**Mg3As2 (Pn-3m): finding the biaxial strain in the (001) plane that gives the wanted mean nearest-neighbour distance**

The task is to find the biaxial strain in the (001) plane that brings the mean nearest-neighbour distance of Mg3As2 (Pn-3m) to 2.6809 Å, within 0.0010 Å. Calculations with PET-OMat-S+D3(BJ) in UPET answer it. At present the workflow accepts just the settings 0, +0.8, +1.6 and +2.4 %.

We begin with a run at +1.6 %, which gives 2.6720 Å. The last run leaves the value too low. It is known that stretching a crystal usually moves its atoms apart. Accordingly, the next run takes +2.4 %, giving 2.6816 Å. That meets the tolerance, and the search for 2.6809 Å ends here.